Here we look for a crystal among 10 crystals of space group P1 that contain nitrogen with a band gap of 3.17 eV, within 0.08 eV, calculating the band gap with HSE06 in VASP candidate by candidate. The crystal structures were relaxed with PBE before these calculations.

Each candidate's mean atomic mass is already available, as listed here.

```json
[
  {"candidate": "Si2GePbN4O2", "mean atomic mass (u)": 42.4},
  {"candidate": "HfSi2GeN4O2", "mean atomic mass (u)": 39.5},
  {"candidate": "MgZn3Si4N8", "mean atomic mass (u)": 27.8},
  {"candidate": "Mg4SiGe3N8", "mean atomic mass (u)": 28.5},
  {"candidate": "Mg3ZnSi4N8", "mean atomic mass (u)": 22.7},
  {"candidate": "SiGeN2O", "mean atomic mass (u)": 28.9},
  {"candidate": "Mg4Si3GeN8", "mean atomic mass (u)": 22.9},
  {"candidate": "Zn4SiGe2SnN8", "mean atomic mass (u)": 41.6},
  {"candidate": "ZrSi2GeN4O2", "mean atomic mass (u)": 30.8},
  {"candidate": "ScAlGaInN4", "mean atomic mass (u)": 39.1}
]
```

The choice here is guided by earlier results for crystals of space group P1 that contain nitrogen, where a higher mean atomic mass has mostly come with a smaller band gap.

The first crystal calculated is Mg4Si3GeN8. Its band gap is 4.93 eV. To bring the value down, a crystal with a higher mean atomic mass is needed. ScAlGaInN4, with a mean atomic mass of 39.1 u, gives 2.92 eV. The value falls short, so the search turns to ZrSi2GeN4O2, whose mean atomic mass is lower at 30.8 u. Its result is 4.66 eV. After three runs, the search ends without a match. The results so far and the rule that guided the search point to a mean atomic mass between 30.8 u and 39.1 u, but none of the untried candidates falls in that range. The closest result was that of ScAlGaInN4, at 2.92 eV.